Adjusting biaxial strain in the (010) plane to reach a target mean nearest-neighbour distance for Ta2W3C2N3 (Amm2)

At which biaxial strain in the (010) plane does the mean nearest-neighbour distance of Ta2W3C2N3 (Amm2) reach 2.188 Å, within 0.005 Å? I answer this with r2SCAN calculations in VASP 6.6.1. The workflow only runs at a fixed set of settings, so I can choose among -4.5, -3, -1.5 and 0 % and no other values.

At -3 %, the first calculation yields 2.153 Å. At this point the result was too low. It is known that stretching a crystal usually moves its atoms apart, so the next run used 0 % and gave 2.199 Å. The target is between what -3 % and 0 % gave, so I go to -1.5 % in between and get 2.176 Å. This search found no setting within the tolerance. The target, 2.188 Å, lies between the results of the neighbours -1.5 % and 0 %. I keep 0 % as the closest, with 2.199 Å, and a linear estimate between the two gives about -0.7 %.